We look for the pressure that brings the density of AlGa2P3 (Cm) to 3.53 g/cm³, allowing a deviation of 0.01 g/cm³. Each run uses WC in SIESTA 5.4.2. Only the settings 0, 1, 2, 3 and 4 GPa are available for the runs, so the answer has to be one of these.

The first run, at 2 GPa, gives 3.57 g/cm³. It is known that pressure raises the density. Since the value so far is too high, this points the search toward 1 GPa, and that setting gives 3.53 g/cm³. No more runs are needed, since this result is within the tolerance of the target.